The target is a film height of 12.47 Å ± 0.03 Å for Cu2Sb2Se5 (single layer). The biaxial strain in its plane is varied, and each setting is evaluated with PBE in GPAW. Only the settings -2, -1, 0, +1 and +2 % can be used for the runs.

At 0 %, the first calculation yielded 12.60 Å.

The value exceeds the target, and with a single point the direction of change is unknown. A second calculation at +1 % gave 12.47 Å.

With this result inside the tolerance, the search was concluded after two runs.